Finding the strain along [001] under uniaxial stress at which Li2TaNbO6 (C2) reaches a target volume per atom

To answer at which strain along [001] under uniaxial stress the volume per atom of Li2TaNbO6 (C2) reaches 12.03 Å³ within 0.01 Å³, runs with PBEsol in VASP are carried out. Only the settings -1, -0.5, 0, +0.5 and +1 % were available for the runs.

At -1 %, the first run yields 11.79 Å³.

It is known that stretching a crystal usually gives it more volume. With the present value too low, the next run therefore uses 0 %, which yields 11.91 Å³.

Drawing a straight line through the last two results puts the target at about +1.00 %, so the next run is at +1 %, the nearest setting available. It gives 12.03 Å³.

Since this result is close enough to the target of 12.03 Å³, the search ends.